### The shear strain between [0001] and [11-20] at which Ge (P6_3/mmc) attains a given mean nearest-neighbour distance

The question is at which shear strain between [0001] and [11-20] the mean nearest-neighbour distance of Ge (P6_3/mmc) reaches 2.4671 Å, within 0.0006 Å. Calculations with MACE-MPA-0 in MACE provide the answer. Only the settings 0, +1.5, +3 and +4.5 % can be examined, as the runs are restricted to these values.

The value obtained at 0 %, the starting point, is 2.4794 Å. With the first run placed at one end of the range of settings and its result too high, the remaining candidates all lay on one side, and the following run, at +3 %, gave 2.4712 Å.

A linear estimate based on the two most recent runs places the target near +4.5 %, so the next calculation is made at +4.5 %, the closest available setting. It yields 2.4673 Å. This lies within the tolerance, and the search ended there.

The following table gathers all of the runs described above, arranged in the order in which they were made.

<table>
<tr><th>strain (%)</th><th>mean nearest-neighbour distance (Å)</th></tr>
<tr><td>0</td><td>2.4794</td></tr>
<tr><td>3</td><td>2.4712</td></tr>
<tr><td>4.5</td><td>2.4673</td></tr>
</table>